Here we search for the biaxial strain in the (0001) plane that gives Hf2NbMoN4 (P3m1) an in-plane stress of −3.4 GPa, with a tolerance of 0.6 GPa, by running PET-OMat-S calculations in UPET. Runs are available at -1.6, -0.8, +0.8 and +1.6 % and at no other settings.

Starting at −1.6 %, the calculation returns −6.3 GPa. It helps to recall that more stretching needs more tensile stress. With the value too low, this points us toward +0.8 %, which gives 3.1 GPa.

Drawing a straight line through the last two results, we expect the target near −0.86 %. We run at −0.8 %, the closest setting we can use, and get −3.1 GPa. This is within the tolerance of the target, so the search ends here after three runs.